Which of these 12 crystals of three elements has a minimum direct gap of 6.7 eV, within 0.2 eV? We calculate the minimum direct gap one candidate at a time with PBE in GPAW 26.7.0.

From previous calculations we know the formation energy for every candidate. Here they are:

```json
[
  {"candidate": "AgAsSe2", "structure": "P3m1", "formation energy (eV/atom)": -0.060},
  {"candidate": "HfSn2O6", "structure": "P-3m1", "formation energy (eV/atom)": -2.048},
  {"candidate": "BaSrF4", "structure": "R-3m", "formation energy (eV/atom)": -3.872},
  {"candidate": "AlGa5As6", "structure": "P3m1", "formation energy (eV/atom)": -0.360},
  {"candidate": "CsAlBr4", "structure": "Pnma", "formation energy (eV/atom)": -1.565},
  {"candidate": "Cd3Se2S", "structure": "Cmc2_1", "formation energy (eV/atom)": -0.634},
  {"candidate": "RuTeSe", "structure": "Pmn2_1", "formation energy (eV/atom)": -0.357},
  {"candidate": "PbTiO3", "structure": "I4/m", "formation energy (eV/atom)": -2.296},
  {"candidate": "TaTlS3", "structure": "Pnma", "formation energy (eV/atom)": -0.802},
  {"candidate": "MgZn5O6", "structure": "P31m", "formation energy (eV/atom)": -1.623},
  {"candidate": "K6BrCl5", "structure": "P2/m", "formation energy (eV/atom)": -1.974},
  {"candidate": "K2BaS2", "structure": "P-3m1", "formation energy (eV/atom)": -1.442}
]
```

In earlier results for crystals of three elements, those with a higher formation energy have tended to show a smaller minimum direct gap, and we use that to choose the next candidate.

We began with HfSn2O6, whose minimum direct gap comes out at 2.2 eV.

The result is below the target, so the next pick has a lower formation energy. That is BaSrF4, with -3.872 eV/atom, and it gives 6.6 eV.

So this is the crystal we were looking for, and the search ends after two runs.